The search looks for the biaxial strain in the (0001) plane that brings the volume per atom of GeSn (R3m) to 28.70 Å³ within 0.03 Å³, using PBEsol calculations in VASP 6.6.1. Runs are possible only at 0, +0.5, +1 and +1.5 %.

The first run, at +1 %, gives 29.11 Å³. It is known that stretching a crystal usually gives it more volume. As the value so far is too high, 0 % is chosen next and yields 28.72 Å³. The tolerance is met, which completes the search after two runs.